Finding the uniaxial strain along z that gives ZnSe (zinc blende) a chosen shortest interatomic distance

We want to know at which uniaxial strain along z the shortest interatomic distance of ZnSe (zinc blende) reaches 2.463 Å, within 0.002 Å. We answer this with PBEsol calculations in the unnamed code. Runs are available at -1, -0.5, 0, +0.5, +1.5, +2 and +3 % and at no other settings.

The search opens with a run at +2 %, which gives 2.456 Å. The value obtained so far is too low. Since stretching a crystal usually moves its atoms apart, the next run uses +3 %, which gives 2.464 Å. The result is close enough to the target of 2.463 Å, and no further runs are needed. By interpolation, the setting for exactly 2.463 Å lies at about +2.875 %.